### A target elastic constant C44 among crystals of the CsCl type

Among 9 crystals of the CsCl type, the aim is to find a crystal with an elastic constant C44 of 112.5 GPa, within 2.0 GPa. Each candidate is calculated in turn, using MACE-MPA-0 in MACE 0.3.16.

For each candidate, the mean nearest-neighbour distance is known from previous calculations. The values are as follows.

| candidate | mean nearest-neighbour distance (Å) |
|---|---|
| ZrRu | 2.8384 |
| TiRu | 2.6646 |
| BeNi | 2.2677 |
| HfPd | 2.8812 |
| HfRu | 2.8095 |
| LiAg | 2.7546 |
| CoMo | 2.5820 |
| LuAu | 3.0585 |
| TaW | 2.8103 |

Earlier results for crystals of the CsCl type indicate that a larger mean nearest-neighbour distance mostly goes with a lower elastic constant C44, and the workflow uses this to choose among the candidates.

Starting the search, CoMo is calculated first and gives 80.7 GPa.

This is too low, so the next candidate should have a smaller mean nearest-neighbour distance. The choice is BeNi, whose mean nearest-neighbour distance is 2.2677 Å, and it gives 111.5 GPa.

Since the result lies within the tolerance around the target of 112.5 GPa, this crystal is the one sought, and the search is complete.